Finding the biaxial strain in the (001) plane that gives Nb2Pd3S8 (Pbam) the wanted density

For Nb2Pd3S8 (Pbam) we search for the biaxial strain in the (001) plane that gives a density of 4.67 g/cm³ within 0.01 g/cm³. Each run is a PET-OMat-S calculation in UPET. Runs are possible only at -2.25, -1.5, -0.75 and 0 %.

At 0 % the result is 4.51 g/cm³. The current result is too low. It helps to recall that stretching a crystal usually lowers its density. Following that, we moved to -0.75 %, with a result of 4.57 g/cm³. The linear estimate from the two latest results is about -2.00 %. At -2.25 %, the nearest available setting, the result is 4.69 g/cm³. One run at -2.25 % and one at -0.75 % enclose the target, so we try -1.5 % between them. The result is 4.63 g/cm³. Between the neighbouring settings -2.25 % and -1.5 % the result passes through 4.67 g/cm³, but neither run lands within the tolerance. The nearest is -2.25 % with 4.69 g/cm³. A straight line between the two results puts the crossing at about -2.00 %. No setting is found.